Which of the crystals that contain gallium has the wanted density

This section describes a search among 10 crystals that contain gallium for a density of 6.88 g/cm³, allowing 0.20 g/cm³. Candidates are calculated one at a time with PBEsol in SIESTA 5.4.2.

For every candidate we already know the mean atomic mass, as given in the following table.

```json
[
  {"candidate": "Sc2Ga2As3N (I4/mmm)", "mean atomic mass (u)": 58.52},
  {"candidate": "Na2GaBC2 (P-6m2)", "mean atomic mass (u)": 25.09},
  {"candidate": "Ga2Pt (antifluorite)", "mean atomic mass (u)": 111.51},
  {"candidate": "YAl4GaN6 (P3m1)", "mean atomic mass (u)": 29.22},
  {"candidate": "Ga3SbAsPN2 (Cm)", "mean atomic mass (u)": 58.10},
  {"candidate": "V3Ga (Pm-3n)", "mean atomic mass (u)": 55.64},
  {"candidate": "ScGa2Au (Heusler)", "mean atomic mass (u)": 95.34},
  {"candidate": "GaN (P4_2/mnm)", "mean atomic mass (u)": 41.87},
  {"candidate": "AgGaS2 (P3m1)", "mean atomic mass (u)": 60.43},
  {"candidate": "Ga3InB4O12 (R32)", "mean atomic mass (u)": 27.96}
]
```

To guide the choice, we rely on earlier results for crystals that contain gallium: in these, a higher mean atomic mass is mostly found together with a higher density. Starting with Ga3InB4O12, we obtain a density of 4.87 g/cm³. Too low. Following the rule of thumb, we move to a higher mean atomic mass and calculate V3Ga (55.64 u), which gives 6.93 g/cm³. This is close enough to the target of 6.88 g/cm³, so this is the crystal we set out to find.